We have 9 films that contain silicon. We want one with an ionisation energy of 4.122 eV, give or take 0.100 eV. Each candidate is calculated in turn with rev-vdW-DF2 in CP2K 2026.2. Structure relaxation was done separately, with PBEsol. For each candidate, earlier calculations provide the band gap. These values are collected below.

```
candidate        crystal structure              film  band gap (eV)
SiC(10-10)                wurtzite  13.3 Å, H-capped          2.728
SiGe3Sn2(11-20)               P3m1   4.2 Å, H-capped          1.805
MgSiN2(110)                  I-42d             4.9 Å          1.919
HfNiSi(110)           half-Heusler             4.0 Å          0.211
SiO2(001)                 P4_12_12             5.3 Å          3.645
SiGe(100)                     Iba2   6.8 Å, H-capped          0.605
SiGe3(10-10)                P6_3mc  13.7 Å, H-capped          0.616
Si3N4(0001)                 P6_3/m             5.8 Å          2.289
Y2Si2O7(010)                P2_1/c            16.2 Å          4.131
```

We know something from earlier results. In films that contain silicon, the ionisation energy is mostly higher when the band gap is larger. The search uses this.

We calculate MgSiN2(110) first. Its ionisation energy is 5.260 eV. Too high. The next choice is SiGe3(10-10), whose band gap is smaller, at 0.616 eV. Its result is 4.035 eV. The target was 4.122 eV. This crystal meets it, so the search stops here.